The target is a volume per atom of 12.59 Å³ for Co2Ir (CdI2 type), within 0.02 Å³. To find the biaxial strain in the (0001) plane that gives it, runs with MACE-MPA-0 in MACE were made. Calculations can only be run at 0, +0.8, +1.6 and +2.4 %.

Starting at 0 %, the calculation yields 12.45 Å³. It is known that stretching a crystal usually gives it more volume. As the current value is too low, the next setting is +0.8 %, and it gives 12.59 Å³. This lies within the tolerance, and the search ends here.